Which of 11 crystals that contain bismuth has a mean nearest-neighbour distance of 2.7063 Å, within 0.0400 Å? This is answered by calculating the mean nearest-neighbour distance of one candidate at a time, with PBEsol in VASP.

Below, the candidates are listed with their mean atomic mass, which did not need to be calculated for the search.

| candidate | mean atomic mass (u) |
|---|---|
| AlBiO3 (P6_3/mmc) | 56.79 |
| AuBiTeSe (R3m) | 153.13 |
| KNaHf4Bi2O12 (Pmm2) | 69.30 |
| NaFeBi2O6 (R3) | 59.28 |
| CaMg2Bi2 (P-3m1) | 101.33 |
| LiCu4BiO4 (C2) | 53.41 |
| MoBi2O6 (Cmce) | 67.77 |
| LiCr4BiO8 (I-4m2) | 39.42 |
| AuBiSe2 (R-3m) | 140.97 |
| RbLiBi2O6 (R32) | 60.64 |
| GaInBiAs (Pmm2) | 117.11 |

Within crystals that contain bismuth, previous results show a link between the two properties: a higher mean atomic mass mostly means a larger mean nearest-neighbour distance. The next candidate is chosen with this in mind. For the first candidate, KNaHf4Bi2O12, the calculation gives 2.1027 Å. That is below the target. The next candidate therefore has a higher mean atomic mass: GaInBiAs, at 117.11 u, which gives 2.6122 Å. To bring the result up, the search picks a crystal with a higher mean atomic mass: AuBiSe2 (140.97 u). It gives 2.8158 Å. The closest result in this search was 2.6122 Å, for GaInBiAs. According to the results and the rule used to choose candidates, the wanted crystal would need a mean atomic mass between 117.11 u and 140.97 u. Among the candidates not yet tried, none lies in that range, so the search closes without a match.